Tuning the net spin moment per atom of W (bcc) by share of W replaced by Fe

This brief looks for the share of W replaced by Fe at which W (bcc) has a net spin moment per atom of 0.5 μB, to within 0.1 μB. The calculations use PBE and are run with GPAW. For reference, the available settings are 25, 50, 75 and 100 %, and no others.

At 50 %, the first calculation yields 0.9 μB. That lies too high. To see how the value responds, a second run follows at 100 %, giving 2.2 μB. A straight line through the last two runs reaches the target at about 35 %. The nearest available setting is 25 %, which gives 0.5 μB. The value of 0.5 μB at 25 % is close enough to 0.5 μB, so the search ends here after three runs.